We look for a crystal with an effective hole mass of 0.6 mₑ, allowing 0.1 mₑ. There are 11 candidates, all crystals of space group R-3m. The calculations use r2SCAN+D3(BJ) in VASP 6.6.1, one candidate at a time. Earlier calculations provide the band gap. The table shows it for each candidate.

| candidate | band gap (eV) |
|---|---|
| La2GeCl2 | 0.59 |
| LiSbTe2 | 0.96 |
| Bi2Te2Se | 0.52 |
| KBiO2 | 1.19 |
| Sb2S3 | 0.54 |
| Bi2Se3 | 0.62 |
| ZrNCl | 2.06 |
| Bi2Te2S | 0.58 |
| La2Te2S | 1.33 |
| P2Te2S | 0.46 |
| PdPt3S8 | 0.56 |

The rule for crystals of space group R-3m is simple. A larger band gap mostly comes with a larger effective hole mass. So band gap guides the search.

Start with Bi2Te2Se. The result is 0.2 mₑ.

Below the target. The next candidate, LiSbTe2, has a larger band gap of 0.96 eV. It gives 0.6 mₑ.

Result: LiSbTe2, with 0.6 mₑ. This is close enough to 0.6 mₑ. In total, two runs were made.